### Screening crystals of space group C2 for formation energy

We seek, among 11 crystals of space group C2, a crystal whose formation energy is -0.951 eV/atom to within 0.070 eV/atom. Each candidate is calculated in turn using r2SCAN in VASP 6.6.1. The mean nearest-neighbour distance of each candidate is known from earlier calculations and is listed below.

| candidate | mean nearest-neighbour distance (Å) |
|---|---|
| Mg2Ag4GeSnSe8 | 2.522 |
| Al2Ga3InSb4As2 | 2.717 |
| Si2SnO6 | 1.653 |
| Mg3Zn3Al4N8 | 1.940 |
| Hf2SiGe3 | 2.684 |
| Si8Ge3Sn | 2.399 |
| Cs2GePbO4 | 2.163 |
| Zn2SnPbSb2As2 | 2.578 |
| Nb3AsP2 | 2.543 |
| ScAl2In3N6 | 2.143 |
| TiHg4GeSe8 | 2.478 |

For crystals of space group C2, earlier results indicate that the formation energy is mostly higher where the mean nearest-neighbour distance is larger. The choice of candidates follows this trend.

We begin with Mg2Ag4GeSnSe8 and obtain -0.569 eV/atom. The result exceeds the target. We therefore choose TiHg4GeSe8, whose mean nearest-neighbour distance is smaller (2.478 Å), and obtain -0.434 eV/atom. This departs from the rule of thumb, since the result for TiHg4GeSe8 moved away from the target. The mean nearest-neighbour distance is not all that counts. The search continues. As the value exceeds the target, a candidate with a smaller mean nearest-neighbour distance is chosen, namely ScAl2In3N6 (2.143 Å), which yields -0.688 eV/atom. This result is too high. A crystal with a smaller mean nearest-neighbour distance is tried next. That is Mg3Zn3Al4N8, with a mean nearest-neighbour distance of 1.940 Å. It gives -0.913 eV/atom. The result meets the target of -0.951 eV/atom, so this is the crystal that was looked for.